For Ru (hcp), a Fermi velocity of 6.76 ×10⁵ m/s is wanted, within 0.01 ×10⁵ m/s. The biaxial strain in the (0001) plane that gives it is found from rev-vdW-DF2 calculations in CP2K. Only the settings 0, +0.75, +1.5 and +2.25 % are available for runs.

First, 0 % is tried. It gives 6.84 ×10⁵ m/s.

Too high a value was returned by the first run. That run had been made at an extreme setting. For this reason the remaining candidates all lie on one side, and +1.5 % is taken next. The result is 6.67 ×10⁵ m/s.

The target is placed at about +0.71 % by a straight line through the last two runs. The run at +0.75 %, the nearest setting, gives 6.76 ×10⁵ m/s.

This is within the tolerance, and the search ends.